Which number of layers gives Sn2SeS (Pmc2_1) a minimum direct gap of 1.24 eV within 0.03 eV? Runs with r2SCAN+rVV10 in VASP 6.6.1 answer this. Of all settings, only 1, 2, 3 and 4 layers can be used for runs.

At 1 layer: 1.81 eV.

The first run used the extreme setting, and its value was too high, so only settings on one side remain. Next is 2 layers, giving 1.53 eV.

Still short of the target after a step the right way. At 4 layers, further on, the result is 1.25 eV.

The search is complete after three runs, as this result lies within tolerance.